Which of the films with (010) faces that contain molybdenum has the wanted surface energy?

The task is to find, among 15 films with (010) faces that contain molybdenum, a crystal whose surface energy is 3.31 J/m² to within 0.07 J/m². I run PET-OMAD-S calculations in UPET 0.3.1 for one candidate after another.

For each candidate, the mean nearest-neighbour distance is known from earlier calculations and is given here.

```
candidate,crystal structure,film,mean nearest-neighbour distance (Å)
HfMoAs4(010),Cm,5.0 Å,2.551
TiMo2(010),Fmmm,4.6 Å,2.550
TiNbMo2(010),Imm2,6.6 Å,2.622
WMo(010),Cmmm,6.7 Å,2.665
HfMoAs2(010),Imm2,7.1 Å,2.584
W3MoSi8(010),Cmmm,11.8 Å,2.553
W3Mo(010),P2_1/m,4.4 Å,2.590
W2MoSi6(010),Immm,7.9 Å,2.546
MoP2(010),Cmc2_1,11.1 Å,2.265
TiAl6Mo(010),C2/m,5.7 Å,2.631
WMoO4(010),Cmmm,3.5 Å,1.949
W5Mo(010),Cmmm,9.0 Å,2.660
TaW2Mo(010),Cmm2,9.0 Å,2.688
Ti2TaMo3(010),Cmmm,6.9 Å,2.659
Nb2WMo(010),Cmm2,4.6 Å,2.619
```

I choose the next candidate using a trend from earlier results: in films with (010) faces that contain molybdenum, a larger mean nearest-neighbour distance mostly comes with a higher surface energy.

1. I start with HfMoAs2(010), whose surface energy comes out as 1.78 J/m².
2. The value falls short of the target, so I move to WMo(010), whose mean nearest-neighbour distance of 2.665 Å is larger. The calculation gives 3.30 J/m².

So this is the crystal the search was after, and I stop here.